A scan over the biaxial strain in the (010) plane to reach a wanted effective hole mass for WMo3Se8 (Pmm2)

We want to find the biaxial strain in the (010) plane that brings the effective hole mass of WMo3Se8 (Pmm2) to 0.95 mₑ, give or take 0.01 mₑ, using rev-vdW-DF2 in VASP. Runs can be done at -1.5, -0.75, 0, +0.75 and +1.5 %, but not at any setting in between or beyond.

The first run, at 0 %, gives 0.98 mₑ. Since the result is too high and the direction is not yet known, we make a second run at -1.5 %. The result is 1.10 mₑ. The last step went the wrong way, so the next run is at +0.75 %, on the other side. It gives 0.93 mₑ. We stop here without a hit. The results for 0 % and +0.75 % bracket 0.95 mₑ, and no setting lies between these two. Neither is within the tolerance. The closer one is +0.75 %, giving 0.93 mₑ, and a straight-line estimate puts the target at about +0.45 %.

The table below lists every run described above, in the order in which they were made.

| strain (%) | hole mass (mₑ) |
|---|---|
| 0 | 0.98 |
| -1.5 | 1.10 |
| 0.75 | 0.93 |